### The pressure at which ZrGe2SnO6 (R3m) reaches a given volume per atom

This part of the data set asks at which pressure the volume per atom of ZrGe2SnO6 (R3m) reaches 12.83 Å³, within 0.05 Å³. The answer comes from calculations with LDA in CP2K. Within this data set, results can only be looked up at 0, 3, 6 and 9 GPa.

The first run, at 0 GPa, gives 13.50 Å³. Because pressure lowers the volume per atom, a value that is too high tells us which side to search next. The next setting is 6 GPa, with a result of 12.86 Å³. Since this falls within the tolerance, the search is complete.